We now use UPET and PET-OMAD-S to find out at what biaxial strain in the (110) plane the mean nearest-neighbour distance of RuO2 (rutile) comes to 1.9446 Å, allowing a tolerance of 0.0007 Å. Only the following settings are available for the runs: -0.5, 0, +0.5 and +1 %.

At 0 %, the first run comes out at 1.9402 Å.

So far the value is too low. Since stretching a crystal usually moves its atoms apart, the next setting to try is +0.5 %, which gives 1.9443 Å. This is within the tolerance, so the search ends here.